Here we search 12 crystals that contain lithium for one whose density comes to 0.93 g/cm³ within 0.10 g/cm³. Calculations with PBE in the unnamed code are run for one candidate at a time. The mean atomic mass is already known for every candidate and is listed in the table below.

| candidate | mean atomic mass (u) |
|---|---|
| LiH2 (Fddd) | 2.99 |
| LiBe4 (P-6m2) | 8.60 |
| LiNbO3 (R-3c) | 29.57 |
| LiTaH4 (P4/mmm) | 31.99 |
| Li3Be4P (P6/mmm) | 10.98 |
| LiAlF4 (P4/mmm) | 18.32 |
| LiB4O2 (I4/mmm) | 11.74 |
| Li3Sc (P6_3/mmc) | 16.44 |
| Li2P (I4/mmm) | 14.95 |
| Na3Li (Cu3Au type) | 18.98 |
| Li3OF (Pm-3m) | 11.16 |
| LiTaO2 (P-3m1) | 54.97 |

Among crystals that contain lithium, earlier results show that the density is mostly higher when the mean atomic mass is higher. This guided which candidate we tried.

We start with Li2P. Its density is 1.50 g/cm³.

That is too high. The next candidate should have a lower mean atomic mass, so we choose LiB4O2, with 11.74 u, and obtain 2.21 g/cm³.

With LiB4O2, the value went the wrong way, contrary to what the rule of thumb suggests. Evidently the mean atomic mass alone does not decide the outcome. We carry on. We need to bring the value down, so the next crystal should have a lower mean atomic mass. We pick LiH2 (2.99 u) and get 0.73 g/cm³.

The last two results define a straight line, which meets the target at a mean atomic mass of about 4.17 u. Of the remaining candidates, LiBe4 with 8.60 u is nearest to this, and it gives 0.99 g/cm³.

With this result the crystal meets the requirement, and the search stops.